Calculations in GPAW 26.7.0 with PBE are used here. They should find the biaxial strain in the (100) plane at which GeO2 (I-4m2) reaches a volume per atom of 17.549 Å³, within 0.030 Å³. The choice of settings is fixed. Calculations can be done at -1, 0, +1 and +2 %, and at no other values.

First try: 0 %. This gives 17.766 Å³. Our value is too high. Because stretching a crystal usually gives it more volume, the search moves toward -1 %. That run gives 17.556 Å³. This is within the tolerance. The search ends.